The Young's modulus of crystals that contain gallium and the search for a target value

The task is to find, among 10 crystals that contain gallium, a crystal with a Young's modulus of 124 GPa within 9 GPa. We calculate one candidate after another with MACE-MPA-0+D3(BJ), using MACE. From earlier calculations, I already know the formation energy of every candidate:

```
candidate       structure  formation energy (eV/atom)
Zn3AlGa2Tl3O12         Cm                      -1.634
Sc3AlGaN5            I4mm                      -1.470
Ga2In6Te3Se5           Pm                      -0.412
Ga2S5                C2/m                      -0.454
Al4GaAs5             Imm2                      -0.405
GaInCdSe4             I-4                      -0.606
Ga5BN6                 R3                      -0.617
Al6Ga2Te3Se5           Pm                      -0.505
GaP3O9                 Cc                      -2.304
Ga2In2Sb3As          Pmm2                      -0.096
```

To choose the next candidate, I rely on earlier results for crystals that contain gallium: those with a higher formation energy mostly have a lower Young's modulus.

The first candidate is Al4GaAs5, and its Young's modulus is 94 GPa. This is below the target, so we pick a crystal with a lower formation energy next: GaInCdSe4, with a formation energy of -0.606 eV/atom. It gives 47 GPa. The rule of thumb fails for GaInCdSe4, whose result lies further from the target. Clearly the formation energy does not tell the whole story, and the search goes on. Because the result is too low, we move to a lower formation energy and choose Zn3AlGa2Tl3O12 (-1.634 eV/atom). Its result is 123 GPa. This matches 124 GPa within the tolerance, so the search ends here after three runs.